The target is an electron affinity of 4.41 eV, within 0.07 eV. There are 13 films that contain phosphorus to choose from. Each is calculated in turn with PBEsol in Quantum ESPRESSO.

For each candidate, earlier calculations provide the band gap. These values are given in the table.

| candidate | crystal structure | film | band gap (eV) |
|---|---|---|---|
| Ga2In3As2P3(11-20) | R3m | 6.1 Å | 0.442 |
| AlGa2As2P(100) | I-4m2 | 4.0 Å | 1.618 |
| Al2GaIn3As3P3(010) | Cm | 18.4 Å | 0.998 |
| CaCuP(11-20) | P6_3/mmc | 8.0 Å | 0.764 |
| Mg2P2O7(110) | C2/m | 5.0 Å | 4.616 |
| Ga2InSbP2(11-20) | P3m1 | 8.1 Å | 0.817 |
| In5As2P3(110) | – | 10 Å, As at the surface | 0.859 |
| Ga3In2P5(11-20) | R3m | 4.0 Å | 1.757 |
| GaInP2(11-20) | P3m1 | 8.0 Å | 1.624 |
| Al4GaP5(100) | Imm2 | 3.9 Å | 2.123 |
| Al2GaInP4(010) | Cm | 9.8 Å | 0.953 |
| Al3In2AsP4(11-20) | R3m | 6.0 Å | 0.539 |
| Mg2Be4P3N(010) | Cm | 5.3 Å | 0.708 |

We choose candidates using a trend in earlier results for films that contain phosphorus. In these, the electron affinity is mostly smaller when the band gap is larger.

1. First, Al3In2AsP4(11-20) is calculated. The result is 4.96 eV.
2. Too high. A crystal with a larger band gap is next. AlGa2As2P(100) has 1.618 eV and gives 3.81 eV.
3. Joining the last two results by a straight line points to a band gap near 1.055 eV. Al2GaIn3As3P3(010) is nearest among those left, with 0.998 eV, and gives 4.19 eV.
4. By a linear estimate, the target needs a band gap of about 0.639 eV. Among the remaining crystals, Mg2Be4P3N(010) is closest at 0.708 eV. Its result is 4.20 eV.

This search closes without a result. The target is 4.41 eV. The results so far place the wanted band gap between 0.539 eV and 0.708 eV. No untried candidate has a value there. The best result was 4.20 eV, for Mg2Be4P3N(010).